The density of states near the Fermi level of MnAl (CsCl type) as a function of biaxial strain in the (001) plane

This section follows a search for the biaxial strain in the (001) plane at which the density of states near the Fermi level of MnAl (CsCl type) equals 1.024 states/eV per atom within 0.006 states/eV per atom, using PBEsol+SOC in VASP. The geometries entering these calculations come from an earlier relaxation with PBEsol. We cannot choose the setting freely, because runs are possible only at 0, +0.8, +1.6 and +2.4 %.

We start at 0 % and obtain 1.054 states/eV per atom.

Since the first run, made at the end of the range, gave a value that was too high, every setting that could lower it lies on the same side. We take +0.8 % next and find 1.025 states/eV per atom. With this value inside the tolerance, the search is complete after two runs.